# Adjustment of strain along [010] under uniaxial stress to obtain a given band gap in CaMgCl4 (C2/m)

This section determines the strain along [010] under uniaxial stress at which the band gap of CaMgCl4 (C2/m) reaches 5.089 eV, within 0.005 eV. The question is answered by calculations with PBE+D3(BJ) in the unnamed code. For this purpose, computations are limited to the values -1, 0, +1 and +2 %.

The search begins at 0 %, where the result is 5.064 eV.

The value falls short of the target, but one run gives no indication of the direction to take. A second run at +2 % gives 4.992 eV.

A straight line fitted to the last two values meets the target at approximately -0.7 %. The run at -1 %, the setting closest to this estimate, returns 5.089 eV.

With this result the target of 5.089 eV is met within the tolerance, and the search is complete.